The density of states near the Fermi level of crystals of space group R3m that contain arsenic and the selection of a candidate

Which of 9 crystals of space group R3m that contain arsenic has a density of states near the Fermi level of 0.243 states/eV per atom, within 0.020 states/eV per atom, is settled here by calculating the candidates one after another with AM05 in SIESTA 5.4.2. Already known for all candidates, the mean atomic mass is collected in the table below.

\begin{tabular}{lr}
\hline
candidate & mean atomic mass (u) \\
\hline
AuSbAsI & 130 \\
GaInAsN & 68 \\
Ga4SbAs2P3 & 64 \\
InB4Sb4As & 72 \\
SnPbBiAs & 152 \\
AuSbAsBr & 118 \\
AuSbAsCl & 107 \\
GaInSbAs & 95 \\
Al2Ga3As2N3 & 45 \\
\hline
\end{tabular}

Within crystals of space group R3m that contain arsenic, earlier results show that the density of states near the Fermi level is mostly higher where the mean atomic mass is higher. This tendency guides the selection. The first candidate is SnPbBiAs, with a density of states near the Fermi level of 0.384 states/eV per atom. Too high a result points to a lower mean atomic mass, and AuSbAsI, at 130 u, is calculated next, yielding 0.592 states/eV per atom. Against the rule of thumb, AuSbAsI lands further from the target, which shows that mean atomic mass alone does not decide the outcome. The search goes on. To bring the value down, the next candidate is InB4Sb4As, whose mean atomic mass is lower at 72 u. The result is 0.231 states/eV per atom. This crystal is therefore the one that was sought.